For GaP (wurtzite), the question is which share of P replaced by Sb yields a density of 4.2 g/cm³, within 0.1 g/cm³. The answer is sought through HSE06 calculations performed with VASP. The runs were restricted to 0, 25, 50, 87.5 and 100 %, and no other settings can be evaluated.

At 100 %, the initial calculation yields 5.5 g/cm³.

An extreme setting was used for the first run, and the resulting value exceeded the target. The remaining settings all lie on one side of it. Of these, 50 % came next and gave 5.0 g/cm³.

The last step went in the right direction but not far enough, so 0 % is tried next. It gives 4.1 g/cm³.

The target is thereby reached within the tolerance, which ends the search after a total of three runs.

By interpolation, a value of precisely 4.2 g/cm³ corresponds to roughly 5.6 %.